**Tuning the electron affinity of InP (zinc blende) by thickness of a film with (110) faces**

This search concerned the thickness of a film with (110) faces needed for InP (zinc blende) to reach an electron affinity of 3.98 eV, within 0.03 eV. The electron affinity was calculated with PBEsol, using VASP 6.6.1. The calculations were restricted to the settings 4.2, 8.3, 12.5 and 16.6 Å, and no other values were accessible.

The search began at 12.5 Å, which gave 4.12 eV. The value was too high. Since one run alone did not show which way to go, a second run followed at 16.6 Å, giving 4.21 eV. That step moved away from the target, and a run on the other side, at 8.3 Å, gave 3.96 eV. This was within the tolerance, and the search ended there.